For TaNbC (P3m1), we look for the share of Nb replaced by Hf at which the lattice parameter c equals 4.9600 Å within a tolerance of 0.0020 Å. The answer is found by running PET-OMAD-S calculations in UPET 0.3.1 at several settings. Because runs are possible only at 0, 11.11, 16.67 and 25 %, any setting outside this list lies beyond what the data set can address.

At 11.11 %, the starting point, the calculation yields 4.9403 Å. Because the value falls short of the target and the right direction cannot be told from a single run, a second run is placed at 16.67 %, with the result 4.9474 Å. A straight line through the last two runs reaches the target at about 26.5 %. The nearest available setting is 25 %, and the run there gives 4.9609 Å. This is within the tolerance of the target, so the search ended here after three runs.